### Finding the biaxial strain in the (0001) plane that gives ScAlO3 (R3c) the band gap we want

At what biaxial strain in the (0001) plane does the band gap of ScAlO3 (R3c) reach 4.75 eV, to within 0.02 eV? In this example we answer that question with PBE calculations in VASP. These calculations start from crystal structures that had been relaxed with another method, namely LDA. You cannot pick any setting you like, though. A run can be carried out at -1.6, -0.8, 0, +0.8 and +1.6 % only.

A first run at -0.8 % returns 4.95 eV. This is above the target. To see which way to move, we need a second run, so we try -1.6 % and get 5.01 eV.

A straight line through the last two runs reaches the target at about +1.87 %. The nearest setting available is +1.6 %, which gives 4.64 eV. Using a linear estimate based on the last two runs, the target should lie at about +0.65 %. We try +0.8 %, the nearest available setting, which gives 4.74 eV. That is close enough to the target of 4.75 eV, and we can stop.